For NbMnB4 (Pmmm), the strain along [010] under uniaxial stress is varied until the volume per atom equals 8.88 Å³ within 0.02 Å³. Each run uses MACE-MPA-0 in MACE. Runs are possible only at the following settings: -3, -1.5, 0, +1.5 and +3 %.

The search starts at 0 %, which gives 8.71 Å³. +1.5 % is chosen next because the value so far is too low and stretching a crystal usually gives it more volume. It gives 8.80 Å³. By a linear estimate through the last two points, the target lies at about +2.8 %. The next run uses +3 % and yields 8.88 Å³. Result 8.88 Å³ at +3 % satisfies the target. The search ends after three runs.